**Identifying a candidate with the required effective electron mass among crystals that contain aluminium**

Using Quantum ESPRESSO 7.5 with PBE, the effective electron mass is calculated for candidates from 14 crystals that contain aluminium, one at a time, until one reaches 0.419 mₑ within 0.020 mₑ. The minimum direct gap of each candidate is known from earlier calculations and is listed below.

| candidate | minimum direct gap (eV) |
|---|---|
| Al2GaAs3 (P3m1) | 0.9 |
| Al4As3P (P3m1) | 1.7 |
| AlGaS3 (R3c) | 1.5 |
| AlGa4InN6 (P3m1) | 0.8 |
| AlGa2P3O12 (C2) | 4.8 |
| AlCuSiSe4 (I-4) | 1.7 |
| LuYAl2O6 (I-42m) | 3.9 |
| GaAlSb2 (Pmc2_1) | 0.3 |
| AlGa2As3 (I-4m2) | 0.6 |
| Sc2Al3GaN6 (Cm) | 1.5 |
| La2LuAlO6 (Cm) | 3.4 |
| Al4Ga3As7 (R3m) | 0.8 |
| Al4Sb2AsP (R3m) | 0.4 |
| Al2GaAsN2 (P2_1) | 2.0 |

The choice is guided by earlier results for crystals that contain aluminium, in which a larger minimum direct gap usually accompanies a larger effective electron mass.

The first candidate is GaAlSb2, whose effective electron mass comes out at 0.033 mₑ. This is too low, so a crystal with a larger minimum direct gap comes next: La2LuAlO6, whose minimum direct gap is 3.4 eV. It gives 0.472 mₑ. The result lies above the target. The next choice, Al2GaAsN2, has a smaller minimum direct gap of 2.0 eV and gives 0.181 mₑ. No crystal meeting the requirement was identified. The results gathered so far, together with the selection rule, indicate a minimum direct gap in the range 2.0 eV to 3.4 eV. There is no untried candidate in that range. Of the crystals examined, La2LuAlO6 came nearest, at 0.472 mₑ.